Aim: find the biaxial strain in the (001) plane at which SrMgF4 (Cmc2_1) has a strain normal to the plane of -1.0 %, within 0.2 %, using PBE in VASP. Runs are possible only at -2, -1, +1 and +2 %.

First run at +2 %: -1.9 %. The value so far is too low. Since a crystal that is stretched in a plane usually gets thinner across it, the next run uses -1 %, which gives 1.0 %. From the last two runs, a straight line points to about +1.1 %. Running at the nearest setting, +1 %, gives -1.0 %. This meets the target of -1.0 % within tolerance, and no further runs are needed.